# Choosing among crystals that contain copper by their densities

Among 13 crystals that contain copper, we look for one with a density within 0.3 g/cm³ of 13.5 g/cm³. Calculations with PET-OMat-S in UPET 0.3.1 are run for one candidate at a time.

Below, each candidate is listed with its mean atomic mass, which is known beforehand.

| candidate | structure | mean atomic mass (u) |
|---|---|---|
| Co3Ni4Cu | P2/m | 59 |
| CuRu | CsCl type | 82 |
| Al3NiCu2 | P4/mmm | 44 |
| AlCu2Se2 | I4/mmm | 62 |
| Ga2CuPt4Re | R-3m | 146 |
| CrIn2FeCu4 | R-3m | 74 |
| AlCoCuPt | P4mm | 86 |
| Al4Ni3Cu2Ir | P3m1 | 60 |
| InCuSe2 | Ima2 | 84 |
| TiTaCu | P4/nmm | 97 |
| Cu2Pt | Cmcm | 107 |
| CuBiTeO | P4/nmm | 104 |
| AlCuAg2 | I-4m2 | 77 |

The choice is guided by earlier results for crystals that contain copper, in which a higher mean atomic mass mostly comes with a higher density.

The search starts with AlCu2Se2, which gives 5.8 g/cm³.

Since the value is too low, we choose Ga2CuPt4Re, whose mean atomic mass is higher, at 146 u. Its result is 16.1 g/cm³.

To bring the value down, we pick a crystal whose mean atomic mass is lower: Cu2Pt, at 107 u. The result is 13.5 g/cm³.

No further crystals need to be checked, since this one is within the tolerance of the target.